Searching films with (001) faces that contain oxygen for a target electron affinity

The task: find one of 11 films with (001) faces that contain oxygen whose electron affinity is 3.25 eV, within 0.20 eV. We calculate candidates one by one with r2SCAN in the unnamed code.

Earlier work gives us the band gap for all candidates. The table collects them.

| candidate | crystal structure | film | band gap (eV) |
|---|---|---|---|
| ZnMoO4(001) | P2/c | 9.7 Å | 3.11 |
| MgTaNbO6(001) | P-42_1m | 9.2 Å | 2.16 |
| Bi2SO2(001) | Pnnm | 7.6 Å | 1.96 |
| SrHfO3(001) | Pnma | 8.6 Å | 4.08 |
| CuWO4(001) | P2/c | 5.0 Å | 1.13 |
| BaO2(001) | I4/mmm | 6.9 Å | 2.95 |
| LiNbO3(001) | C2/c | 19.6 Å | 3.20 |
| ZnSnO3(001) | C2/m | 5.9 Å | 2.49 |
| GaBiO3(001) | Pcca | 14.9 Å | 2.29 |
| AgIO4(001) | I4_1/a | 5.8 Å | 1.03 |
| BaMoO4(001) | I4_1/a | 12.6 Å | 4.39 |

We draw on earlier results for films with (001) faces that contain oxygen. In these, a larger band gap mostly means a smaller electron affinity. That steers the choice. We start with SrHfO3(001). The result is 1.92 eV. The value falls short. We choose LiNbO3(001), whose band gap of 3.20 eV is smaller. The calculation yields 3.28 eV. That matches the target of 3.25 eV, and we stop here after two runs.